# Picking out a crystal with the right longitudinal speed of sound from crystals of three elements

Among 11 crystals of three elements, we look for one whose longitudinal speed of sound comes to 6.58 km/s, allowing 0.20 km/s either way. We calculate the longitudinal speed of sound with SevenNet-0 in SevenNet, one crystal at a time. The table below lists the mean atomic mass of each candidate, which is already known:

```
candidate,mean atomic mass (u)
NaAgF3 (cubic perovskite),38
ScTaO4 (Cmmm),48
TiTaW2 (F-43m),149
MnCr2Sb3 (P-3m1),87
Nb2Fe3Mo (R-3m),75
AgPt2Ru (P3m1),150
Co2PtSi6 (P-3m1),53
TiTaO4 (P2_1/c),49
Si5SnC6 (C2),28
Al3InO6 (Pc),29
Fe2CoNi (Cm),57
```

Among crystals of three elements, a higher mean atomic mass mostly goes together with a lower longitudinal speed of sound, as earlier results show. This gives us a useful hint for choosing the next candidate. We begin the search with AgPt2Ru. The result is 4.00 km/s. Too low. So the next pick has a lower mean atomic mass. MnCr2Sb3, with 87 u, gives 4.13 km/s. Since the value is too low, a crystal with a lower mean atomic mass is chosen next. This is Si5SnC6, with 28 u, and it gives 9.31 km/s. A straight line through the last two results puts the target at a mean atomic mass of about 59 u. Of the candidates left, Fe2CoNi comes nearest, with 57 u, and it gives 4.40 km/s. From a straight line through the two most recent results, we aim for a mean atomic mass of about 44 u. The nearest candidate left is ScTaO4, at 48 u, and the calculation gives 6.61 km/s. We can stop here: this crystal meets the target of 6.58 km/s.